### Screening crystals that contain boron for a given volume per atom

The aim is to find, among 10 crystals that contain boron, a crystal whose volume per atom is 22.134 Å³ within 0.200 Å³. Each candidate is calculated in turn with rVV10 in the unnamed plane-wave code. The table gives the mean atomic mass, already known, for every candidate.

| candidate | structure | mean atomic mass (u) |
|---|---|---|
| InBN2 | Pmma | 38.4 |
| GaB2N3 | R32 | 22.2 |
| B2PN | Imm2 | 16.7 |
| InB2As3 | Fmm2 | 60.2 |
| B2SbN | P-6m2 | 39.3 |
| B6P5N | P-62m | 19.5 |
| AlB2N3 | Fmm2 | 15.1 |
| InB2N3 | Fmm2 | 29.7 |
| GaB2N3 | Fmm2 | 22.2 |
| ScBN2 | P-3m1 | 20.9 |

Earlier results for crystals that contain boron show that those with a higher mean atomic mass mostly have a larger volume per atom, and this guides the choice. First up is GaB2N3 (Fmm2), with a result of 10.697 Å³. That is too low, so a crystal with a higher mean atomic mass comes next: InB2As3, with 60.2 u. It gives 22.179 Å³. It is therefore the crystal that was sought, and no further candidates need checking.